A target minimum direct gap among crystals of four elements

A minimum direct gap of 1.6 eV, within 0.1 eV, is the target for a search among 10 crystals of four elements. Each candidate is calculated in turn with HSEsol in VASP. The calculations were performed on structures relaxed in advance with PBE.

Each candidate is listed below with its known mean atomic mass.

| candidate | structure | mean atomic mass (u) |
|---|---|---|
| Cs2SnI3Br3 | Fmm2 | 112 |
| HgSnPb4Te6 | P-3m1 | 159 |
| La2ScTaO7 | Cmmm | 56 |
| BaYbPBr | R3m | 105 |
| LuScAl2O6 | P3m1 | 37 |
| TiGe2SnO6 | Pmm2 | 41 |
| Sr2TaBiO6 | I4/m | 66 |
| BaHf2PbO6 | P4/mmm | 80 |
| Hg2Pb3Se2S3 | R3m | 128 |
| SrTi2PbO6 | Pmm2 | 49 |

For crystals of four elements, earlier results indicate that the minimum direct gap is mostly smaller where the mean atomic mass is higher. Candidates are chosen accordingly.

For SrTi2PbO6, the first candidate, a minimum direct gap of 4.2 eV is obtained. As the last value lies above the target, Cs2SnI3Br3, with a higher mean atomic mass of 112 u, follows. It yields 1.3 eV. A straight line through the last two results puts the target at a mean atomic mass of about 105 u. Of the remaining candidates, BaYbPBr comes nearest (105 u) and gives 2.1 eV. The search is closed without a match. A mean atomic mass between 105 u and 112 u is called for by the results and the search rule, but none of the untried candidates lies in that interval. The nearest value was found for Cs2SnI3Br3 (1.3 eV).